This search varies the pressure for Mg2Ni (P6_222) until its mean nearest-neighbour distance comes within 0.0060 Å of 2.4839 Å. Each run uses r2SCAN in VASP 6.6.1. Runs are possible only at 0, 5, 10, 15 and 20 GPa.

We start at 0 GPa and get 2.6190 Å. Because pressure usually brings the atoms closer together, a value that is too high calls for a step toward 10 GPa. That run yields 2.5291 Å. The linear estimate from the last two runs is about 15.0 GPa. We run at 15 GPa, the closest available setting, and get 2.4959 Å. The step moves toward the target but stops short, so we go further, to 20 GPa, and obtain 2.4667 Å. No setting reaches 2.4839 Å within the tolerance. 15 GPa and 20 GPa are neighbours, and their results bracket the target, but neither lies within the tolerance. The closest is 15 GPa, with 2.4959 Å. A straight line between the two results reaches 2.4839 Å at about 17.1 GPa.